## Finding the biaxial strain in the (11-20) plane that gives Zr2Al3C4 (P6_3/mmc) the wanted mean nearest-neighbour distance

Problem: at which biaxial strain in the (11-20) plane does the mean nearest-neighbour distance of Zr2Al3C4 (P6_3/mmc) reach 2.1013 Å, to within 0.0020 Å? We answer this with PBE calculations in VASP 6.6.1. Keep in mind that calculations are available only at -2, -1, 0, +1 and +2 %, so the answer has to be one of these settings.

The first run, at 0 %, gives 2.1165 Å.

So far the result is too high. Recall that stretching a crystal usually moves its atoms apart. Following that, we try -1 % next and obtain 2.1010 Å.

This meets the target of 2.1013 Å within the tolerance, so no further runs are needed.

If we interpolate between the runs, we expect precisely 2.1013 Å at about -0.98 %.